Electron affinity of ZnTe (wurtzite) as a function of thickness of a film with (10-10) faces

We sought the thickness of a film with (10-10) faces at which the electron affinity of ZnTe (wurtzite) reaches 3.40 eV within 0.02 eV, using PW91 calculations in GPAW 26.7.0. These calculations were performed on structures relaxed earlier with PBE. Calculations are available only at the following settings: 3.8, 7.5, 11.3 and 15.1 Å.

The first setting, 11.3 Å, gives a value of 3.73 eV.

As the result lies above the target and a single run does not indicate which way to proceed, we tried 15.1 Å, which gives 3.82 eV.

The last step went in the wrong direction, so the next run was made on the other side, at 7.5 Å. It gives 3.61 eV.

The value approached the target but did not reach it. A run further along, at 3.8 Å, gives 3.40 eV.

This lies within the tolerance of the target value, and the search therefore stops here.